We sought the biaxial strain in the (100) plane at which the mean nearest-neighbour distance of NbWSe4 (C2/m) reaches 2.5421 Å within 0.0008 Å, using PBE+D3(BJ) calculations in VASP 6.6.1. Calculations are available only at the following settings: -1, 0, +1 and +2 %.

The first run, at 0 %, gives 2.5475 Å. It is known that stretching a crystal usually moves its atoms apart. As the value so far was too high, the search moved to -1 %, where the result was 2.5424 Å. The tolerance is thus satisfied, and the search terminates after two runs.